Which of 13 crystals of space group I4/mmm has a volume per atom of 13.8 Å³, within 0.8 Å³? To answer this, we calculate the volume per atom of one candidate after another with PBEsol in the unnamed plane-wave code.

The table below gives the mean atomic mass of every candidate, which is known beforehand.

| candidate | mean atomic mass (u) |
|---|---|
| B | 11 |
| Ga | 70 |
| Cu3O2 | 45 |
| TiB3 | 20 |
| WGe2 | 110 |
| Hg | 201 |
| Si | 28 |
| KFe2Se2 | 62 |
| Pb | 207 |
| Sr2AlPd2 | 83 |
| Tl | 204 |
| HBr | 40 |
| Ni | 59 |

Earlier results for crystals of space group I4/mmm show that those with a higher mean atomic mass mostly have a larger volume per atom as well. This guides the choice of the next candidate.

The first calculation, for Ni, yields a volume per atom of 10.5 Å³. As the result is too low, we proceed to Sr2AlPd2, whose mean atomic mass of 83 u is higher. The calculation gives 25.7 Å³. The last two results suggest, on a straight line, a mean atomic mass of about 64 u. We therefore calculate KFe2Se2, whose mean atomic mass of 62 u is the closest remaining, and obtain 19.8 Å³. Let us summarize the search. Following its rule and the results gathered, one expects the desired crystal to have a mean atomic mass no lower than 59 u and no higher than 62 u. Inspection of the remaining candidates shows that none has a mean atomic mass in this interval, so the search yields no crystal. For comparison, Ni gave the closest value, 10.5 Å³, over the three runs carried out.